Looking for a density of 8.0 g/cm³ within 0.5 g/cm³ among 13 crystals of space group P4/mmm, calculating one candidate at a time with LDA in SIESTA. For guidance, the mean atomic mass of each candidate, already known:

```
candidate,mean atomic mass (u)
NiAgIr2,137.75
TiNbPb2O6,65.12
InAgO,79.56
ZrZnSeO2,53.51
Co3Pt2W5,148.62
Sr2LiAuO4,55.39
AlPbS2F,63.46
CsZn4AsP2,66.41
NbAlRu2,80.51
SbHF2,40.19
TaCuIr2,157.23
RhW,143.38
ZnGa,67.55
```

Among crystals of space group P4/mmm, a higher mean atomic mass mostly goes with a higher density in earlier results. We use that to guide the choice.

1. We started with CsZn4AsP2. Its density comes out at 5.4 g/cm³.
2. Too low, so we chose NbAlRu2, with a higher mean atomic mass of 80.51 u. It gives 9.5 g/cm³.
3. A straight line through the last two results puts the target at a mean atomic mass of about 75.35 u. Of those left, InAgO (79.56 u) is closest, and it gives 8.1 g/cm³.

This is the crystal we were looking for, found after three runs.